The task: find the biaxial strain in the (100) plane at which the mean nearest-neighbour distance of ZrSi2GeO8 (P2/m) comes to 1.8578 Å, within 0.0010 Å. The runs use PBE in VASP 6.6.1. Only a limited set of settings is available. It consists of -2, -1, 0, +1 and +2 %.

We start at 0 %. The result is 1.8468 Å.
We know that stretching a crystal usually moves its atoms apart. The current value is too low. This points to +1 % as the next setting. The result is 1.8523 Å.
By a straight line through the last two points, the target lies at about +2.0 %. The run at +2 %, the nearest setting, gives 1.8576 Å.
It meets the tolerance. In total the search took three runs.

Below, the same runs are shown as a table, from first to last.

```
strain (%)  mean nearest-neighbour distance (Å)
0                                        1.8468
1                                        1.8523
2                                        1.8576
```